Finding the right biaxial strain in the (010) plane for the band gap of YInN2 (Cm)

At what biaxial strain in the (010) plane does the band gap of YInN2 (Cm) reach 0.77 eV, within 0.02 eV? Calculations with PBEsol in GPAW 26.7.0 answer the question. Runs were possible at a fixed set of values, namely 0, +1.2, +2.4 and +3.6 %.

The search begins at 0 %, which gives 1.19 eV.

The first result, from an end of the range, was too high. All remaining settings lie on one side of it. The next choice is +1.2 %. That run returns 1.09 eV.

Right direction, not far enough. The search continues at +2.4 %, which yields 0.93 eV.

A linear estimate from the last two runs puts the target near +3.6 %. We run at +3.6 %, the nearest setting. The result is 0.77 eV.

That counts as a match for 0.77 eV. The search stops after four runs.